The question here is what share of Ge replaced by C brings the lattice parameter a of Ge5Sn3 (P-43m) to 4.7302 Å, within 0.0600 Å. Runs with MACE-MPA-0 in MACE are used to find it. The data set contains runs for 0, 20, 60, 80 and 100 %, and for no other settings.

At 80 %, the first calculation gives 4.9202 Å. The value is above the target, and a single run does not show the direction to take. A second run at 60 % gives 5.2143 Å. From a straight line through the last two points, the target lies at about 93 %. The run at 100 %, which is closest to that, gives 4.7402 Å. Since this falls within the tolerance, the search is complete.

Below, the runs described in this section are gathered in one table, kept in the order in which they were made.

```
share replaced (%)   a (Å)
80                  4.9202
60                  5.2143
100                 4.7402
```